### Finding the share of Cl replaced by I that gives CsSrCl3 (P1) a wanted band gap

For CsSrCl3 (P1), we look for the share of Cl replaced by I that brings the band gap to 6.294 eV, within 0.090 eV. Each setting is calculated with HSE06@PBE, using GPAW 26.7.0. Before these calculations, the structures had been relaxed with PBE. Only the following settings can be run: 0, 33.3, 66.7 and 100 %.

We start at 33.3 % and obtain 5.362 eV. Too low. One run alone does not tell which way to move, so a second run follows at 100 %, giving 4.544 eV.

The last step went the wrong way, so the next run is at 0 %, on the other side. It gives 6.273 eV. The result falls within the tolerance. No further runs are needed.